Finding a crystal with a given effective hole mass among crystals of space group I-4

Calculations with PBE (VASP) were run on one candidate after the other to find which of 13 crystals of space group I-4 has an effective hole mass of 0.52 mₑ, with a tolerance of 0.09 mₑ. Listed below is the band gap for each candidate, as known from earlier calculations.

```json
[
  {"candidate": "AlGaCu2S4", "band gap (eV)": 1.1},
  {"candidate": "BPS4", "band gap (eV)": 2.4},
  {"candidate": "Al5Sb4As", "band gap (eV)": 1.3},
  {"candidate": "ZrHfTiGeO8", "band gap (eV)": 3.1},
  {"candidate": "SrCaWMoO8", "band gap (eV)": 3.7},
  {"candidate": "MgZnCd2S4", "band gap (eV)": 1.8},
  {"candidate": "YNbSi2O8", "band gap (eV)": 2.7},
  {"candidate": "TiSnSe4", "band gap (eV)": 0.5},
  {"candidate": "Si9Pb", "band gap (eV)": 0.5},
  {"candidate": "HfSnS4", "band gap (eV)": 1.5},
  {"candidate": "SiCO4", "band gap (eV)": 6.9},
  {"candidate": "Zr2HfSiO8", "band gap (eV)": 4.1},
  {"candidate": "MgZnCdHgTe4", "band gap (eV)": 0.7}
]
```

Since, for crystals of space group I-4, a larger band gap has mostly been found together with a larger effective hole mass, this trend served as a guide for the choice.

The search opens with MgZnCd2S4, whose effective hole mass comes out at 0.42 mₑ. Since the value falls short, a candidate with a larger band gap comes next. That is BPS4 (2.4 eV), which gives 0.59 mₑ. Because this result lies within the tolerance, this crystal is the one sought, identified after two runs.